# Crystals of space group Cmmm: selection of a candidate by bulk modulus

Calculations with PET-OMat-S, performed in UPET for one candidate at a time, are used to find which of 12 crystals of space group Cmmm has a bulk modulus of 57 GPa to within 6 GPa.

The candidates and their mean nearest-neighbour distance, as known from earlier calculations, are given in the table below.

<table>
<tr><th>candidate</th><th>mean nearest-neighbour distance (Å)</th></tr>
<tr><td>CoNi2Pt</td><td>2.574</td></tr>
<tr><td>Nb3MoO8</td><td>2.051</td></tr>
<tr><td>NbAlSe2O2</td><td>2.139</td></tr>
<tr><td>MgSc2V2Cd</td><td>2.808</td></tr>
<tr><td>Co2NiPt3</td><td>2.629</td></tr>
<tr><td>Fe3Co2Ni</td><td>2.456</td></tr>
<tr><td>AlIn3Au2</td><td>2.743</td></tr>
<tr><td>ZrHf2WN4</td><td>2.237</td></tr>
<tr><td>MnNi2Pd2Pt3</td><td>2.701</td></tr>
<tr><td>CaSnS2</td><td>2.893</td></tr>
<tr><td>Pd2Ir</td><td>2.719</td></tr>
<tr><td>GdGa2Fe</td><td>2.608</td></tr>
</table>

Earlier results for crystals of space group Cmmm show that those with a larger mean nearest-neighbour distance mostly have a lower bulk modulus. This guides the choice of candidates.

1. Starting with Nb3MoO8, one obtains a bulk modulus of 195 GPa.
2. The value is above the target. A larger mean nearest-neighbour distance is therefore sought, and CoNi2Pt (2.574 Å) is calculated next, giving 199 GPa.
3. The result for CoNi2Pt moved away from the target, contrary to the rule of thumb. The mean nearest-neighbour distance is evidently not the only factor, and the search continues. Since the result is too high, the search moves to a larger mean nearest-neighbour distance. The candidate MgSc2V2Cd, whose mean nearest-neighbour distance is 2.808 Å, gives 56 GPa.

Accordingly, this is the crystal sought, and the search is concluded.